This section determines the strain along [111] under uniaxial stress at which the volume per atom of GaAs (zinc blende) reaches 23.98 Å³, within 0.04 Å³. The answer is obtained from GFN1-xTB calculations in tblite. The available runs are restricted to the settings -4.5, -3, -1.5 and 0 %.

A first calculation at 0 % gives 24.10 Å³.

The last value was too high. Because stretching a crystal usually gives it more volume, the search continued at -1.5 %, where the value is 23.91 Å³.

No available setting reproduces the target of 23.98 Å³ within the tolerance. It lies between the results for the neighbouring settings -1.5 % and 0 %, of which -1.5 % is closer, with 23.91 Å³. Linear interpolation between the two gives about -0.9 %.